The question for GaInAs2 (P3m1) is at which biaxial strain in the (11-20) plane its volume per atom reaches 27.2 Å³, within 0.1 Å³. We are answering it with PBE calculations in GPAW. Runs are only possible at -1.5, 0, +1.5 and +3 %.

We started at 0 % and got 26.7 Å³.

Our current value is too low, and stretching a crystal usually gives it more volume. That tells us which side to search, so the next setting was +1.5 %, giving 27.2 Å³. With that inside the tolerance, we can stop. The search used two runs altogether.